The question was at which biaxial strain in its plane the density of states near the Fermi level of Cu2Sb2Se5 (single layer) would reach 0.69 states/eV per atom, within 0.01 states/eV per atom, and we answered it with PBE calculations in GPAW 26.7.0. Only the settings -2, -1, 0, +1 and +2 % are admissible for the calculations.

Our first try was at 0 %, which came out at 0.64 states/eV per atom.

That was too low, and from one run we could not tell which way to move, so we ran a second one at +2 %. It gave 0.69 states/eV per atom.

That was within the tolerance, so we stopped there.